# The pressure that gives NiPtRu2 (P2/m) a chosen Fermi velocity

For NiPtRu2 (P2/m), the Fermi velocity depends on pressure. The aim is a value of 3.225 ×10⁵ m/s, within 0.007 ×10⁵ m/s. The calculations are done with r2SCAN in Quantum ESPRESSO. Before these calculations, the structures were relaxed. The method for that step was PBE. The settings at which a calculation may be performed are restricted to 0, 3, 6 and 12 GPa.

At 12 GPa, the first run yields 3.292 ×10⁵ m/s. An end setting was tried first, and the value was too high. The remaining settings all lie on one side of it. Next comes 6 GPa, which gives 3.222 ×10⁵ m/s.

The value is close enough to the target. No further runs are needed. The runs can be interpolated. They place the exact value of 3.225 ×10⁵ m/s near 6.26 GPa.